Among 14 crystals that contain sulfur, we seek a volume per atom of 18.4 Å³, allowing a deviation of 0.3 Å³. Calculations with r2SCAN+D3(BJ)-ATM in the unnamed code proceed one candidate at a time. The table below gives the known mean atomic mass of each candidate.

```
candidate	structure	mean atomic mass (u)
In2Au2SeS3	C2	99.84
As2SeSBr2	P2_1/m	70.11
In2TeS	P3m1	97.32
Sn2SeS3	Cm	68.76
TaNbS5	P1	62.02
MoSeS	Pnma	68.99
LiNbS3	R3c	39.21
NbCu3S4	P-43m	51.47
Mg3ZnCd2Se3S3	P31m	58.02
AlCuS2	P6_3/mmc	38.66
WSeS	C2/m	98.29
GaS	P6_3/mmc	50.89
Zr4S5O3	Pm	47.77
Ge3SnS8	I-42m	49.42
```

Earlier results for crystals that contain sulfur show that those with a higher mean atomic mass mostly have a larger volume per atom. This guides the choice of candidates.

We take As2SeSBr2 first and obtain a volume per atom of 25.2 Å³.

Too high a value calls for a lower mean atomic mass. With 38.66 u, AlCuS2 fits, and its calculation yields 18.3 Å³.

This crystal matches the target 18.4 Å³ and ends the search after two runs.